This report tracks a search for the share of Zr replaced by Sc that brings the bulk modulus of ZrRu (CsCl type) to 170.23 GPa within 2.00 GPa, using PET-OMAD-S in UPET. The available settings are limited to 0, 25, 50, 75 and 100 %.

Run 1 at 0 % gives 183.86 GPa.
Since the first run, at an extreme setting, came out too high, settings on only one side are left. Next: 25 %, giving 174.21 GPa.
The step helped but fell short, so we go further, to 50 %, which gives 162.92 GPa.
Neither 25 % nor 50 %, adjacent among the available settings, comes within tolerance of the target, although 170.23 GPa lies between their results. The nearer one is 25 % (174.21 GPa). Interpolating linearly, the target would be reached at about 34 %.